The biaxial strain in its plane is sought at which the band gap of GeSe (single layer) reaches 0.6 eV, within 0.1 eV. This is answered by calculations with PBEsol in Quantum ESPRESSO. Runs are possible only at -1.5, 0, +1.5 and +3 %.

The first run is made at 0 %. It gives 0.9 eV. This result is too high. To find the direction, a second run is needed. At +3 %, it gives 1.1 eV. The wrong way was taken. The search turns back, to -1.5 %. There, 0.6 eV is found. The result is close enough to 0.6 eV, and the search is complete.